Density of states near the Fermi level of V3Ge (Pm-3n) tuned by share of V replaced by Mo

Calculations with r2SCAN in VASP were used to find the share of V replaced by Mo that brought the density of states near the Fermi level of V3Ge (Pm-3n) to 1.101 states/eV per atom, within 0.009 states/eV per atom. We could run the calculations at 0, 4.17, 8.33 and 16.67 %, and at no other settings.

Started at 16.67 %. Result: 1.026 states/eV per atom. The result of the first run, made at an end of the range of settings, was too low. That left only the settings on one side. 8.33 % was tried next and gave 1.101 states/eV per atom. The search ended here, since the result was inside the tolerance. Total: two runs.